## Screening crystals that contain silver by maximum zone-centre phonon frequency without LO shift

The aim is to find, among 11 crystals that contain silver, one with a maximum zone-centre phonon frequency without LO shift of 204 cm⁻¹ to within 8 cm⁻¹. Each candidate was calculated in turn with PET-OMat-S in UPET. The candidates with their known mean atomic mass:

```
candidate           mean atomic mass (u)
ScAgS2 (R3m)                       54.24
Ba2LaAg3O7 (Pmmm)                  65.32
ScAg2 (I4/mmm)                     86.90
AgAu2Bi (P-6m2)                   177.70
Ag3BrCl2 (P-6m2)                   79.07
Ag2AuPd (P-6m2)                   129.78
Sm2AgAuSb4 (P-4m2)                136.58
Ni2CuAg3Sn2 (Pm)                   92.75
MnFeAgGe (F-43m)                   72.82
MgAg2SiTe4 (I-4)                   97.32
CuAg (P3m1)                        85.71
```

Among earlier results for crystals that contain silver, those with a higher mean atomic mass mostly have a lower maximum zone-centre phonon frequency without LO shift, which guides the choice here. First up is Ag3BrCl2: its maximum zone-centre phonon frequency without LO shift comes out at 190 cm⁻¹. Below the target, hence a lower mean atomic mass: MnFeAgGe, with 72.82 u, gives 202 cm⁻¹. This is the crystal sought, so the search ends here.